This search goes through 8 crystals of space group P6_3mc that contain carbon to find one whose band gap is 1.090 eV, within 0.040 eV. Candidates are run one at a time with LDA in FLEUR. All structures were first relaxed with PBE and then used as they were.

For every candidate, the mean atomic mass is known beforehand and given below.

```
candidate  mean atomic mass (u)
SiC                       20.05
TiSiC2                    24.99
WC                        97.93
SiSnC2                    42.70
HfC                       95.25
MoSiC2                    37.01
WSiC2                     58.99
ZrC                       51.62
```

The search is guided by a trend seen in earlier results for crystals of space group P6_3mc that contain carbon. Those with a higher mean atomic mass mostly have a smaller band gap.

1. First up is WSiC2, with a result of 0.000 eV.
2. The result is below the target. We move to a crystal with a lower mean atomic mass, SiC at 20.05 u, and obtain 2.165 eV.
3. The linear estimate from the last two results is a mean atomic mass of about 39.39 u. We take MoSiC2, the nearest candidate left with 37.01 u, and obtain 0.000 eV.
4. Fitting a straight line to the last two results places the target at a mean atomic mass of about 28.47 u. TiSiC2, at 24.99 u, is the closest of those left, and its result is 1.112 eV.

This crystal therefore meets the target of 1.090 eV, and the search is complete after four runs.